A target density among crystals of space group P3m1

Which of 11 crystals of space group P3m1 has a density of 7.65 g/cm³, within 0.10 g/cm³? We calculated the density one candidate at a time with PBE+D3(BJ) in VASP.

The candidates and their known mean atomic mass are as follows.

| candidate | mean atomic mass (u) |
|---|---|
| MoTeS | 85.20 |
| TiMo3Te4Se4 | 96.83 |
| Hf4SeS7 | 84.78 |
| AlBAs2 | 46.91 |
| Ga2InSbAs2 | 87.64 |
| GeSnAs2 | 85.30 |
| HfTiPtSe6 | 99.47 |
| AgAuI2 | 139.66 |
| HfSnTe2S2 | 102.75 |
| NbBiSe2S2 | 87.32 |
| W4SeS7 | 86.56 |

Earlier results for crystals of space group P3m1 show that those with a higher mean atomic mass mostly have a higher density, which guides the choice among these candidates. A first calculation for Hf4SeS7 yields a density of 6.43 g/cm³. The value is below the target, and the next candidate therefore has a higher mean atomic mass. For HfSnTe2S2, with 102.75 u, the result is 6.48 g/cm³. The result is under the target, so the next choice was AgAuI2, with its higher mean atomic mass of 139.66 u. It gives 7.64 g/cm³. The result falls within the tolerance, so this is the crystal the search was looking for.